**The strain along [100] under uniaxial stress at which NiWMo2 (Cmm2) reaches a given uniaxial stress**

This part of the data set asks at which strain along [100] under uniaxial stress the uniaxial stress of NiWMo2 (Cmm2) reaches 3.1 GPa, within 0.3 GPa. The answer comes from calculations with PBE in CP2K 2026.2. The settings covered by the runs are -1.6, -0.8, +0.8 and +1.6 %. No other settings can be checked with this data.

The first setting tried is −0.8 %, and the result is −1.7 GPa.

The current value is too low, and more stretching needs more tensile stress. The search therefore moves to +1.6 %, which gives 3.0 GPa.

That lies close enough to the target of 3.1 GPa, so no further runs are needed.